Effect of strain along the line at right angles to a shortest lattice vector under uniaxial stress on the electron affinity of BiSbTe3 (single layer), with a target value in view

The aim is to find the strain along the line at right angles to a shortest lattice vector under uniaxial stress at which BiSbTe3 (single layer) has an electron affinity of 4.317 eV, to within 0.009 eV. I use TPSS in VASP. All calculations start from structures relaxed with PBEsol. I can run calculations only at the following settings: -1.5, -0.75, 0, +0.75 and +1.5 %.

At 0 %, the result is 4.267 eV. The value is below the target. To find the direction, I run a second point at −0.75 %, which gives 4.228 eV.

A linear estimate from the two latest runs gives about +0.96 %. The closest setting I can use is +0.75 %. It gives 4.316 eV. It matches the target of 4.317 eV within the tolerance. Search complete.